Using rSCAN in VASP, we searched for the pressure that brings the change in volume per atom of HfTaN2 (P-6m2) to -2.4 %, with a tolerance of 0.1 %. The calculations could only be carried out at 2, 4, 6 and 8 GPa, so the answer has to be read from these settings.

The search opened with a run at 6 GPa, which gave -1.8 %. The result lay too high. To learn which way to move, we ran a second calculation at 4 GPa, giving -1.2 %. The last two runs, joined by a straight line, point to about 8.0 GPa. At 8 GPa, the nearest setting we could use, the calculation gave -2.4 %. The result matches the target of -2.4 % within the tolerance, and with three runs made the search was finished.

The runs discussed in this report are summarised below, arranged in the order in which they were performed.

```
pressure (GPa)  change in volume (%)
6                               -1.8
4                               -1.2
8                               -2.4
```